From 9 crystals of space group P4mm, a crystal with a Debye temperature of 508.9 K, within 10.0 K, was sought. Each candidate was calculated individually with PBEsol in GPAW. Previously calculated values of the volume per atom for the candidates are summarised below.

```
candidate   volume per atom (Å³)
K2Mg2SbP                    27.7
TiAlWMo                     15.5
MnCr3AlGa                   12.0
Na2Mg2SbP                   24.0
K2Ca2SbAs                   35.2
NaLiCu2Se2                  17.3
Rb2Mg2SbP                   29.6
Cs2Mg2SbP                   31.5
Na2Ag2TeSe                  23.0
```

Earlier results for crystals of space group P4mm had shown a tendency for those with a larger volume per atom to have a lower Debye temperature, and the search made use of this.

1. For Cs2Mg2SbP, the first crystal calculated, the result was 202.7 K.
2. The value was below the target. A crystal with a smaller volume per atom, TiAlWMo at 15.5 Å³, was calculated next and yielded 424.8 K.
3. Since the value fell short of the target, the next candidate had a smaller volume per atom. This was MnCr3AlGa (12.0 Å³), which gave 594.7 K.

No further candidate was calculated. Taken together, the results and the search rule indicated volume per atom between 12.0 Å³ and 15.5 Å³ for the wanted crystal, yet no untried candidate had a value there. Of all the results, that of TiAlWMo came closest, with 424.8 K.